# Searching among crystals that contain titanium for a given shear modulus

The search concerns 11 crystals that contain titanium, and the goal is a shear modulus of 139.20 GPa, within 3.00 GPa. With PET-MAD-S 1.6 in UPET, the candidates are calculated one at a time. Each candidate has a formation energy known from earlier calculations. These values appear in the following table.

```
candidate      structure  formation energy (eV/atom)
Hf3Ti2N5            C2/m                      −1.939
TiAl2Ag           P4/mmm                      −0.258
Ti2TaNbSi8            Cm                      −0.479
HfTiCu2Ge2          Cmmm                      −0.507
Ti3VSi8             Amm2                      −0.489
TiNbN2              C2/m                      −1.586
Hf2Ti2Si3Ge           Pm                      −0.770
Ti2NbMoN4           P2/m                      −1.366
Ti5SiN8             R-3m                      −1.467
HfTi2TaSi4Ge4       C222                      −0.408
Ti2NbMoC4           P2/m                      −0.719
```

Previous results for crystals that contain titanium indicate that a higher formation energy mostly comes with a lower shear modulus. Candidates are chosen with this in mind. The first candidate is HfTiCu2Ge2, whose shear modulus comes out at 70.46 GPa. This is too low, so a crystal with a lower formation energy comes next: TiNbN2, with −1.586 eV/atom. It gives 135.92 GPa. Being too low, the value points to a lower formation energy. Accordingly, Hf3Ti2N5 (−1.939 eV/atom) is calculated next, giving 139.36 GPa. The crystal sought is therefore this one, found within the tolerance of the target after three runs.